Finding the pressure at which ZrHf3O8 (Cmmm) reaches a target minimum direct gap

To find the pressure that brings the minimum direct gap of ZrHf3O8 (Cmmm) to 3.567 eV (tolerance 0.008 eV), we ran a series of PBEsol calculations in VASP. Only the settings 0, 5, 10 and 15 GPa are accessible in the present set of runs.

We started at 15 GPa, which gives 3.592 eV. 10 GPa was tried next, because the first run, made at the end of the range of settings, gave a value that was too high and left candidates on one side only. It gave 3.551 eV. Linear interpolation between the results for the adjacent settings 10 GPa and 15 GPa reaches the target of 3.567 eV at about 12.0 GPa, but no available setting lies there. Both results fall outside the tolerance, and the closer one, 3.551 eV, belongs to 10 GPa.